Aim: to find the biaxial strain in the (100) plane at which the strain normal to the plane of MgGeO3 (Cmcm) reaches 0.117 %, within 0.020 %. Method: PBEsol calculations in the unnamed code. The available settings are limited to -1, -0.5, +0.5 and +1 %, and each run uses one of these.

An initial run at +0.5 % returns -0.110 %. At this stage the result is too low, and a crystal that is stretched in a plane usually gets thinner across it. Setting -0.5 % is therefore run next. It gives 0.118 %. This meets the target of 0.117 % within the tolerance, and the search stops here.